The biaxial strain in the (0001) plane at which the volume per atom of Nb3AlC2 (P6_3/mmc) reaches 13.44 Å³, within 0.03 Å³, was determined from PBEsol calculations performed with the unnamed plane-wave code. The available settings are restricted to -2, -1, 0, +1 and +2 %.

The first calculation, performed at +1 %, yielded 13.37 Å³. The value obtained so far was too low. Since stretching a crystal usually gives it more volume, the search moved to +2 %, which gave 13.54 Å³. The target of 13.44 Å³ falls between the results obtained with +1 % and +2 %, which are neighbouring settings, yet neither result lies within the tolerance. The nearer value, 13.37 Å³, corresponds to +1 %. An estimate of approximately +1.4 % is obtained by linear interpolation.